Here the question is which of 11 crystals that contain tin reaches a mean nearest-neighbour distance of 3.019 Å, within 0.020 Å. We answer it by calculating one candidate after another with r2SCAN+rVV10 in VASP.

For every candidate, the mean atomic mass is available beforehand and appears in the table below.

```
candidate              mean atomic mass (u)
Ni2AuSn (Heusler)                    108.27
Mo3SnS8 (P-6m2)                       55.25
GeSn (zinc blende)                    95.67
Sn2TeSe3 (P3m1)                      100.32
GeSnSb4Te8 (C2/m)                    121.37
SnSb2Te4 (C2/m)                      124.66
Ti3SnS8 (P-3m1)                       43.23
WSnSe4 (P3m1)                        103.07
SnSeS (P6_3mc)                        76.58
Sn2Sb2Te5 (R3m)                      124.33
CePdSn (half-Heusler)                121.75
```

Earlier results for crystals that contain tin show that those with a higher mean atomic mass mostly have a larger mean nearest-neighbour distance, and this guides the choice of the next candidate.

The search starts with Mo3SnS8, whose mean nearest-neighbour distance comes out at 2.450 Å. Since the value is too low, the search moves to SnSb2Te4, whose mean atomic mass is higher at 124.66 u. Its result is 3.064 Å. A linear estimate calls for a mean atomic mass of about 119.57 u. The nearest candidate still untried is GeSnSb4Te8, at 121.37 u, and its result is 3.008 Å. This crystal fits the target of 3.019 Å, and the search concludes after three runs in total.